### Search for the biaxial strain in the (001) plane that gives Si5Pb3 (Pmm2) a target in-plane stress

At which biaxial strain in the (001) plane does Si5Pb3 (Pmm2) have an in-plane stress of −0.704 GPa? A deviation of up to 0.200 GPa is accepted. The search uses r2SCAN calculations run in the unnamed code. Runs are possible only at the following settings: -2, -1, +1 and +2 %.

A first run at +1 % gives 0.817 GPa. The current value is too high. It is known that more stretching needs more tensile stress. The next setting is chosen on that basis. The run uses −2 %. It gives −1.417 GPa.

Drawing a straight line through the last two runs puts the target at about −1.0 %. The run is made at −1 %, as close as possible. It gives −0.786 GPa. The tolerance is met. The search concludes with three runs in total.

The table that follows records each run of the procedure above in its order of execution.

| strain (%) | in-plane stress (GPa) |
|---|---|
| 1 | 0.817 |
| −2 | −1.417 |
| −1 | −0.786 |